Problem: find the biaxial strain in the (11-20) plane for which the in-plane stress of Zn5CdSeS5 (P3m1) is −1.2 GPa, within 0.2 GPa. Method: calculations with PBE+D3, carried out in SIESTA. Keep in mind that the crystal can be computed at -2, -1, +1 and +2 % only.

A first run is made at +1 %, and it gives 1.1 GPa.

The value so far is too high. Since more stretching needs more tensile stress, the next setting to try is −1 %, which gives −1.2 GPa. The search is therefore complete after two runs, with the result within the tolerance.